For SiGe (P3m1), the strain along [1-100] under uniaxial stress is sought at which the band gap equals 0.226 eV to within 0.008 eV. Each run uses GFN1-xTB in tblite 0.8.0. The available settings are limited to -1.5, -1, -0.5 and 0 %.

The search begins at 0 %, with a result of 0.391 eV. Settings on only one side remain after the first run, at an extreme setting, returned a value that is too high. Running −0.5 % next gives 0.337 eV.

A straight line through the two latest runs meets the target at roughly −1.53 %. The next run is therefore at −1.5 %, the nearest available setting, giving 0.223 eV. The result lies within the tolerance, so the search stops here.

All runs from this section are summarized below in chronological order.

| strain (%) | band gap (eV) |
|---|---|
| 0 | 0.391 |
| −0.5 | 0.337 |
| −1.5 | 0.223 |